### Finding a chosen transverse speed of sound among crystals of four elements

Which of 9 crystals of four elements has a transverse speed of sound of 4.33 km/s, within 0.09 km/s? The transverse speed of sound is calculated for one candidate at a time. The calculations use PET-OMAD-S in UPET 0.3.1.

The table below shows the mean nearest-neighbour distance for each candidate. These values come from earlier calculations.

<table>
<tr><th>candidate</th><th>mean nearest-neighbour distance (Å)</th></tr>
<tr><td>Ga3InB2Sb6 (P3m1)</td><td>2.48</td></tr>
<tr><td>ZrHfMo4N6 (P312)</td><td>2.18</td></tr>
<tr><td>In3SbAsP (P3m1)</td><td>2.63</td></tr>
<tr><td>LaSc4InN6 (C2/m)</td><td>2.18</td></tr>
<tr><td>Ti5V2C2N5 (R3m)</td><td>2.08</td></tr>
<tr><td>MgZrGaRu (F-43m)</td><td>2.78</td></tr>
<tr><td>Mg2GeSnP4 (I-4)</td><td>2.41</td></tr>
<tr><td>Ta2NbAl2W3 (C2)</td><td>2.59</td></tr>
<tr><td>In2AgAsSe2 (I-4m2)</td><td>2.61</td></tr>
</table>

The choice is guided by earlier results. In crystals of four elements, the mean nearest-neighbour distance and the transverse speed of sound mostly move in opposite directions. A larger mean nearest-neighbour distance points to a lower transverse speed of sound.

The first candidate is Mg2GeSnP4. Its transverse speed of sound comes out at 2.87 km/s. This lies below the target. A smaller mean nearest-neighbour distance should help. Ti5V2C2N5 is taken next, with a mean nearest-neighbour distance of 2.08 Å. The result is 5.45 km/s. Too high. The next candidate needs a larger mean nearest-neighbour distance. That is ZrHfMo4N6, at 2.18 Å. Its result is 4.28 km/s. The search ends here. This crystal is the one sought.